### A search among films that contain fluorine for a given surface energy

We want to find, among 10 films that contain fluorine, one whose surface energy is 0.44 J/m² to within 0.02 J/m². Each candidate is calculated in turn with WC in SIESTA 5.4.2.

For each candidate, the mean nearest-neighbour distance is known from earlier work, and the table below summarises it.

| candidate | crystal structure | film | mean nearest-neighbour distance (Å) |
|---|---|---|---|
| ZnSnF6(10-10) | R-3 | 7.6 Å | 1.9560 |
| Na2LiF3(10-10) | P-3m1 | 5.5 Å | 2.0353 |
| LuF3(11-20) | P-3m1 | 7.7 Å | 2.1381 |
| ZnF2(110) | rutile | 6.7 Å | 1.9736 |
| CaHgI2F2(11-20) | R-3m | 5.9 Å | 2.4566 |
| Cs4PF(100) | Pmn2_1 | 8.5 Å | 2.8990 |
| BaF2(111) | fluorite | 3.6 Å | 2.6535 |
| LaOF(11-20) | R-3m | 8.0 Å | 2.3619 |
| LiAgF2(100) | Pmn2_1 | 9.4 Å | 1.9574 |
| SrF2(111) | fluorite | 10.0 Å | 2.4843 |

Among films that contain fluorine, a larger mean nearest-neighbour distance has mostly gone together with a lower surface energy in earlier results. We use this to choose the next candidate.

A first calculation for LaOF(11-20) gives a surface energy of 0.97 J/m².

That is too high, so a crystal with a larger mean nearest-neighbour distance is next: Cs4PF(100), whose mean nearest-neighbour distance is 2.8990 Å. It gives 0.28 J/m².

Below target. The next choice is BaF2(111), with a smaller mean nearest-neighbour distance of 2.6535 Å. Its result is 0.41 J/m².

A straight line through the last two results puts the target at a mean nearest-neighbour distance of about 2.5968 Å. Of the remaining candidates, SrF2(111) comes nearest with 2.4843 Å, and it gives 0.44 J/m².

This is the crystal we were looking for, so the search ends here, after four runs.